Here the goal is a mean nearest-neighbour distance of 2.2484 Å for Ti8Al4CN3 (P-3m1), to within 0.0010 Å, by adjusting the strain along [1-100] under uniaxial stress. I did the calculations with PBEsol in Quantum ESPRESSO 7.5. Runs are only possible at -3, -2, -1 and 0 %, so I'll stick to those.

I started at 0 % and got 2.2562 Å.

So far the value is too high. We know that stretching a crystal usually moves its atoms apart, so the next setting I tried was -1 %. It gave 2.2486 Å. Since this is within the tolerance, I ended the search here.